**Share of P replaced by As as a route to a target volume per atom in AlP (zinc blende)**

The aim is to find the share of P replaced by As at which AlP (zinc blende) has a volume per atom of 22.691 Å³, within 0.100 Å³. Each run is a PBEsol calculation in VASP. Only 0, 25, 50, 75 and 100 % are possible as settings for the runs.

Starting at 25 %, the calculation gives 21.049 Å³. This is below the target, and one run cannot tell which way to move. A second run at 0 % gives 20.471 Å³. A linear estimate from the last two runs points to about 96 %. The closest setting on offer is 100 %. It gives 22.919 Å³. Between 25 % and 100 % the value passes the target. A run at 75 % in that range gives 22.274 Å³. Among the available settings, none hits the target. The results for 75 % and 100 % bracket 22.691 Å³, and these two settings are neighbours. The better of them is 100 %, with 22.919 Å³. By linear interpolation, the target would be reached at roughly 91 %.